We look for a crystal with a lattice parameter a of 5.6983 Å, give or take 0.0200 Å, among 8 crystals of space group P-43m that contain arsenic. The calculations use WC in GPAW 26.7.0 and are done for one candidate at a time. The mean atomic mass is already known for every candidate, as listed below.

| candidate | mean atomic mass (u) |
|---|---|
| Ga4AsP3 | 55.84 |
| Ga3AlAs4 | 66.98 |
| Si3As4 | 54.85 |
| Ga4SbAs3 | 78.18 |
| AlIn3As4 | 83.89 |
| Ga4As3P | 66.83 |
| Ga4Sb3As | 89.89 |
| Li4ZnCd3As4 | 60.84 |

Earlier calculations on crystals of space group P-43m that contain arsenic show that the lattice parameter a mostly increases with the mean atomic mass. This rule, which we apply only to crystals of space group P-43m that contain arsenic, guides the choice.

1. We start with Ga4Sb3As. The calculation gives 6.0116 Å.
2. Since the value is too high, we look for a lower mean atomic mass. Ga3AlAs4, at 66.98 u, gives 5.6873 Å.

We can stop here, since Ga3AlAs4 gives 5.6873 Å, close enough to the target of 5.6983 Å.